We want to find the biaxial strain in the (001) plane at which the band gap of La2ScAlO6 (I4/m) reaches 3.56 eV, within 0.01 eV. To answer this, we run PBEsol calculations in VASP 6.6.1. Only the following settings can be computed: 0, +1, +2 and +3 %.

We start with 0 % and obtain 3.45 eV. Since the first run sat at an extreme setting and gave too low a value, only one direction is left to search. The next run used +2 %. It gave 3.66 eV. Fitting a straight line to the last two points, we expect the target at roughly +1.0 %. The closest available choice, +1 %, yields 3.56 eV. This is within the tolerance, so the search ends here.